Calculations with PET-MAD-S 1.6+D3(BJ) in UPET are used to find the biaxial strain in the (001) plane at which GaCuW2O8 (P2) has a strain normal to the plane of -1.2 %, within 0.2 %. No settings other than -3, -1.5, +1.5 and +3 % can be used for runs.

The first run, at +3 %, gives -2.3 %. Because a crystal that is stretched in a plane usually gets thinner across it, and the value so far is too low, the search was moved to -1.5 %. A value of 1.3 % was found. The last two runs, joined by a straight line, point to about +1.6 %. The nearest setting that can be used is +1.5 %, where -1.2 % is found. The target of -1.2 % is thereby met within the tolerance. No further runs are needed.